Using GPAW 26.7.0 with GLLB-SC, we calculate the band gap of 13 crystals of space group Cm one at a time, until one reaches 2.5 eV within 0.2 eV. Before these calculations, the structures were relaxed with a different method, PBE. The table below lists the mean atomic mass of each candidate, which is already known.

```
candidate,mean atomic mass (u)
Ga3InP4,56.0
ScAl2GaN4,28.1
Ga8SbP7,56.0
GaAlN2,31.2
Mg2CdHgTe4,109.0
NaZrTiBiO6,46.7
Si13Ge3,36.4
Si4GeC5,24.5
Si6Ge5Sn,54.2
Zn2CdSe2S,72.2
Li2CuTeS3I,53.5
AlB2N3,15.1
Zn2SeS,60.4
```

To choose among the candidates, we use a trend seen in earlier results for crystals of space group Cm: those with a higher mean atomic mass mostly show a smaller band gap. We start the search with GaAlN2 and obtain 4.4 eV. We are above the target, and a crystal with a higher mean atomic mass comes next: Zn2SeS, at 60.4 u. Its result is 2.7 eV. This crystal is the one we were looking for, so the search ends here.